Strain along [11-20] under uniaxial stress as a control parameter for the volume per atom of HfSe2 (CdI2 type)

For HfSe2 (CdI2 type), the strain along [11-20] under uniaxial stress required to bring the volume per atom to 24.80 Å³, within 0.03 Å³, was established by a series of PET-MAD-S 1.6+D3(BJ) calculations with UPET. Only the settings -1.6, -0.8, 0, +0.8 and +1.6 % could be sampled in the calculations.

The first calculation, performed at 0 %, yielded 25.09 Å³.

The value obtained so far was too high. Since stretching a crystal usually gives it more volume, the search moved to −1.6 %, which gave 24.81 Å³. With this value, the target is reproduced within the tolerance, and the search was terminated.